The task was to find, by calculation with bond-order in LAMMPS 22 Jul 2025, the strain along [001] under uniaxial stress at which ZnTe (zinc blende) has a mean nearest-neighbour distance of 2.6134 Å within 0.0004 Å. Keep in mind that we can run it at -1.2, 0, +1.2 and +2.4 %, and at no other setting.

The first setting tried was 0 %, and it gave 2.6105 Å.

The value so far is too low. Since stretching a crystal usually moves its atoms apart, the next setting belongs on the side that corrects this, so I tried +1.2 %, which gives 2.6132 Å. That meets the target within the tolerance, so there was no need to go further. In all, the search used two runs.